To answer at which biaxial strain in the (001) plane the density of Zr2HfN3 (P2/m) reaches 9.14 g/cm³ within 0.02 g/cm³, runs with PBE in the unnamed plane-wave code are carried out. Within this work, runs are possible at -1.5, -0.75, 0, +0.75 and +1.5 % and at no other settings.

First, 0 % is tried, giving 9.29 g/cm³. It is known that stretching a crystal usually lowers its density. With the present value too high, the next run therefore uses +0.75 %, which yields 9.21 g/cm³. According to a linear estimate from the last two runs, the target lies near +1.41 %. The closest available setting, +1.5 %, gives 9.13 g/cm³. The tolerance is satisfied at this point, which concludes the search.